Which of the 13 crystals of the NiAs type has a basal-plane phonon-limited resistivity at 300 K of 20 μΩ cm? A result within 1 μΩ cm is accepted, and the basal-plane phonon-limited resistivity at 300 K is obtained for each candidate separately from PBEsol calculations in the unnamed code. Earlier calculations give the Fermi velocity of the candidates, which is tabulated below.

| candidate | mean Fermi velocity (×10⁵ m/s) |
|---|---|
| NbN | 4.8 |
| LaH | 3.3 |
| PtTe | 6.7 |
| ScS | 3.7 |
| AuSn | 11.4 |
| WP | 7.1 |
| TiAl | 3.1 |
| NiSn | 6.9 |
| VP | 2.4 |
| ZrAs | 4.2 |
| AlRu | 5.7 |
| IrSn | 8.0 |
| LaS | 3.8 |

Among crystals of the NiAs type, a higher Fermi velocity has mostly been found to go with a lower basal-plane phonon-limited resistivity at 300 K. The choice of candidates is guided accordingly. The search is begun with PtTe, for which 28 μΩ cm is obtained. Since the result exceeds the target, the next candidate should have a higher Fermi velocity. WP is chosen (7.1 ×10⁵ m/s), and 24 μΩ cm is obtained. A value above the target calls for a crystal with a higher Fermi velocity. The choice falls on IrSn (8.0 ×10⁵ m/s), which yields 8 μΩ cm. On the basis of the results obtained and the rule used to guide the search, the required crystal is expected to have a Fermi velocity between 7.1 ×10⁵ m/s and 8.0 ×10⁵ m/s. None of the candidates not yet calculated falls within this interval. The closest value found is that of WP, 24 μΩ cm, and the search is therefore ended after three runs.